The aim is to find, among 11 crystals of space group P6_3/m, one with a volume per atom of 23.0 Å³ ± 0.5 Å³. Candidates are calculated one by one with PBEsol in the unnamed code. For each candidate, the mean atomic mass is known in advance. The values are:

| candidate | mean atomic mass (u) |
|---|---|
| Si3Sb4 | 81.61 |
| Si3N4 | 20.04 |
| BaMo3Se3 | 94.58 |
| Si3P4 | 29.74 |
| Ge3As4 | 73.94 |
| Ge3P4 | 48.83 |
| LaCl3 | 61.31 |
| Ba4Ta2O9 | 70.35 |
| Nb3S4 | 58.14 |
| LaBr3 | 94.66 |
| Si3As4 | 54.85 |

Earlier results for crystals of space group P6_3/m show that those with a higher mean atomic mass mostly have a larger volume per atom. This guides the choice.

We start with Si3P4, which gives 21.2 Å³. Too low. Next is Ge3P4, whose mean atomic mass is higher at 48.83 u. The result is 23.0 Å³. This is the crystal sought. The search ends after two runs.